Task: find which of 9 crystals that contain scandium has a formation energy of -0.41 eV/atom, within 0.03 eV/atom. The formation energy is calculated for one candidate at a time with PBE in VASP 6.6.1. Starting point: volume per atom per candidate, from earlier calculations.

| candidate | structure | volume per atom (Å³) |
|---|---|---|
| YSc2N3 | P2/m | 12.65 |
| Sc2BeP2S | P-6m2 | 21.41 |
| Sc2Fe7P4 | Pmn2_1 | 12.51 |
| YSc3N | Pm-3m | 20.05 |
| ScAl2InN4 | Pmm2 | 12.13 |
| YScInN3 | Imm2 | 13.14 |
| Sc2TlBi3 | P-6m2 | 31.15 |
| Sc6BiSb | P-6m2 | 23.14 |
| ScAl2 | cubic Laves | 18.20 |

For crystals that contain scandium, earlier results link a larger volume per atom to a mostly higher formation energy. The next candidate is chosen on that basis.

Run 1: YSc3N, -0.52 eV/atom. Since the result is below target, Sc2BeP2S is chosen for its larger volume per atom of 21.41 Å³. It gives -0.93 eV/atom. Against the rule of thumb, the result for Sc2BeP2S increased the distance to the target. Volume per atom does not account for everything, so further candidates are calculated. Since the result is below target, Sc2TlBi3 is chosen for its larger volume per atom of 31.15 Å³. It gives -0.28 eV/atom. The result is too high. Sc6BiSb, with a smaller volume per atom (23.14 Å³), follows and gives -0.41 eV/atom. This is the crystal that was looked for, and the search ends.